For LiZnP (half-Heusler), we look for the pressure at which the minimum direct gap comes to 2.208 eV, allowing a deviation of 0.070 eV. Each run uses PBEsol in VASP 6.6.1. Calculations are available only at the following settings: 0, 3, 6 and 12 GPa.

A first calculation at 0 GPa returns 1.642 eV. Since the opening run sat at an end of the available settings and fell short of the target, the search can move in one direction only. The next candidate is 3 GPa, which yields 1.863 eV. From a linear estimate based on the last two results, the target lies near 7.7 GPa. At 6 GPa, the closest setting, the result is 2.058 eV. Still short of the target, so we continue to 12 GPa, which gives 2.391 eV. No setting meets the target of 2.208 eV. Its value falls between the results for 6 GPa and 12 GPa, which are neighbours, but both miss it. Of the two, 6 GPa comes closest at 2.058 eV, and linear interpolation places the target at about 8.7 GPa.